This search concerned the strain along [111] under uniaxial stress needed for Ga3AlN4 (P-43m) to reach a uniaxial stress of -2.306 GPa, within 0.300 GPa. The uniaxial stress was calculated with SevenNet-0+D3(BJ), using SevenNet. Runs could be performed only at -1, -0.5, +0.5 and +1 %.

The first value obtained, at -0.5 %, was -1.677 GPa.
The value so far was too high. Since more stretching needs more tensile stress, the next run used -1 %, which gave -3.363 GPa.
No setting met the tolerance. The neighbouring settings -1 % and -0.5 % bracketed the target of -2.306 GPa, and the nearer result came from -0.5 %, at -1.677 GPa. Linear interpolation between them placed the target at about -0.69 %.